Pressure required for a target lattice parameter a in Na2AsPH8O10 (Pm)

This memo describes a search for the pressure at which Na2AsPH8O10 (Pm) has a lattice parameter a of 4.8106 Å, within 0.0300 Å. Each run is a calculation with PBEsol in VASP. Calculations can be run only at the following settings: 0, 3, 6 and 9 GPa.

The search begins at 0 GPa. The result is 5.4095 Å.

The value so far is too high. Since pressure usually shortens the lattice parameters, the next run moves to 6 GPa, which gives 4.9633 Å.

A linear estimate from the last two runs puts the target at about 8.1 GPa. We run the nearest available setting, 9 GPa, and get 4.8241 Å.

That is within the accepted range of the target, so the search finishes here.